Finding the thickness of a hydrogen-capped film with (001) faces at which SiGe (Pmma) reaches a target minimum direct gap

At which thickness of a hydrogen-capped film with (001) faces does the minimum direct gap of SiGe (Pmma) reach 0.92 eV, within 0.05 eV? Calculations with vdW-DF2 in SIESTA are used to find it. Before these calculations, all structures were relaxed with PBE. Calculations are limited to 5.6, 11.2, 16.8 and 22.4 Å.

Starting at 16.8 Å gives 1.06 eV.

This is above the target. One run does not show which way to go, so a second run is made at 11.2 Å. It gives 1.37 eV.

The direction was wrong. Going to the other side, at 22.4 Å, gives 0.93 eV.

That meets the target of 0.92 eV. Search complete.